Using HSE06+D3(BJ) in VASP, we calculate the ionisation energy of 11 films with (11-20) faces one by one until we find a value within 0.1 eV of 8.5 eV. The structures used here were first relaxed with PBE. The tabulated values were then calculated on those fixed structures. From earlier calculations, the band gap of each candidate is already known:

| candidate | crystal structure | film | band gap (eV) |
|---|---|---|---|
| Sr2AgAuBi2(11-20) | P-6m2 | 4.9 Å | 1.064 |
| CuCl(11-20) | wurtzite | 7.6 Å | 3.119 |
| Al2Ga2InAs5(11-20) | R3m | 8.2 Å | 1.767 |
| AlGaBiSb(11-20) | R3m | 9.0 Å | 1.090 |
| GaInSb2(11-20) | P3m1 | 9.1 Å | 1.472 |
| ZnGeN2(11-20) | R3m | 9.7 Å | 1.195 |
| In3As2P(11-20) | P3m1 | 8.6 Å | 1.562 |
| LiCl(11-20) | wurtzite | 11.8 Å | 7.166 |
| GaInAs2(11-20) | P3m1 | 8.4 Å | 1.748 |
| AlInS3(11-20) | R3c | 12.7 Å | 2.451 |
| Ga2SiTe(11-20) | P3m1 | 6.2 Å | 1.075 |

Earlier results for films with (11-20) faces show that those with a larger band gap mostly have a higher ionisation energy. We use this to guide the choice of the next candidate.

First up is Sr2AgAuBi2(11-20), with a calculated ionisation energy of 4.1 eV. To bring the value up toward the target, we try a larger band gap. LiCl(11-20), at 7.166 eV, gives 8.6 eV. That meets the requirement, and this crystal is the one the search was after. The search took two runs.